The question addressed here is which of 13 crystals of space group R-3m reaches an elastic constant C33 of 486 GPa, allowing a deviation of 20 GPa. Candidates were calculated singly with PET-OMat-S in UPET. For each candidate, the mean nearest-neighbour distance has already been calculated. These values are collected below.

```json
[
  {"candidate": "ZrTaGe2", "mean nearest-neighbour distance (Å)": 2.66},
  {"candidate": "Cs4MnNi3F12", "mean nearest-neighbour distance (Å)": 2.26},
  {"candidate": "ZrTi2WC4", "mean nearest-neighbour distance (Å)": 2.20},
  {"candidate": "AgAuPb6", "mean nearest-neighbour distance (Å)": 3.22},
  {"candidate": "TiAl2Co", "mean nearest-neighbour distance (Å)": 2.57},
  {"candidate": "TaB2", "mean nearest-neighbour distance (Å)": 1.96},
  {"candidate": "LaScAl2N4", "mean nearest-neighbour distance (Å)": 2.20},
  {"candidate": "LaMg2Pd9", "mean nearest-neighbour distance (Å)": 2.76},
  {"candidate": "GdYAs2", "mean nearest-neighbour distance (Å)": 2.93},
  {"candidate": "Li4NiRu3O8", "mean nearest-neighbour distance (Å)": 2.08},
  {"candidate": "AlGaPt", "mean nearest-neighbour distance (Å)": 2.56},
  {"candidate": "GaAuTe2", "mean nearest-neighbour distance (Å)": 2.92},
  {"candidate": "Nb2AgRu3", "mean nearest-neighbour distance (Å)": 2.70}
]
```

In earlier results for crystals of space group R-3m, crystals with a larger mean nearest-neighbour distance have mostly shown a lower elastic constant C33. This observation is used to choose among the candidates. A first calculation on GdYAs2 yields 113 GPa. The value lies below the target. Li4NiRu3O8, whose mean nearest-neighbour distance is smaller at 2.08 Å, is therefore calculated next and gives 196 GPa. To raise the result, a candidate with a smaller mean nearest-neighbour distance is needed. TaB2, at 1.96 Å, gives 492 GPa. The result falls within the tolerance, so this crystal is the one that was looked for, and the search ends after three runs.